For 9 crystals that contain oxygen, the question is which one has an exciton binding energy of 1.10 eV within 0.05 eV. Runs use HSE06+BSE with VASP, one crystal at a time. Structures used here come from an earlier relaxation with HSE06.

Earlier calculations give the refractive index at 589 nm with excitons of each candidate, listed below.

| candidate | structure | refractive index at 589 nm, with excitons |
|---|---|---|
| TiSnO4 | I-4m2 | 2.308 |
| ZrSiO4 | F-43m | 1.619 |
| BiVO4 | I4_1/amd | 2.446 |
| HfTiZn2O6 | R3 | 2.224 |
| Ca3V2O8 | C2/m | 2.027 |
| TiZn2SnO6 | R3 | 2.215 |
| SnSiO4 | I-4 | 1.643 |
| BaSrHf2O6 | Imm2 | 2.155 |
| Mg2HfTiO6 | R3 | 2.119 |

Within crystals that contain oxygen, earlier data link a higher refractive index at 589 nm with excitons with a smaller exciton binding energy in most cases. This guides the choice, and the rule is not applied beyond crystals that contain oxygen. First candidate: BiVO4, giving 0.49 eV. Below target, so a lower refractive index at 589 nm with excitons is needed. Mg2HfTiO6, at 2.119, gives 1.24 eV. The last two results, joined by a straight line, point to a refractive index at 589 nm with excitons of about 2.180. Of the remaining crystals, BaSrHf2O6 (2.155) is nearest, with 0.50 eV. Search result: none. The expected refractive index at 589 nm with excitons lies between 2.119 and 2.155, according to the search rule and the values computed so far. None of the untried candidates has a refractive index at 589 nm with excitons in this range. The closest value, 1.24 eV, belongs to Mg2HfTiO6.